Tuning the mean nearest-neighbour distance of LiPN2 (I-42d) by biaxial strain in the (001) plane

For LiPN2 (I-42d), we seek the biaxial strain in the (001) plane at which the mean nearest-neighbour distance equals 1.7561 Å within 0.0004 Å, using PBE calculations in Quantum ESPRESSO. For reference, the available settings are -1.5, -1, -0.5 and 0 %, and no others.

Starting at 0 %, the calculation gives 1.7650 Å. So far the result is too high, and stretching a crystal usually moves its atoms apart. The search therefore continues with −0.5 %, and the value becomes 1.7620 Å.

The last two points define a straight line that meets the target at about −1.48 %. At −1.5 %, the closest available setting, the value is 1.7561 Å. The result meets the target within the tolerance, which ends the search after three runs.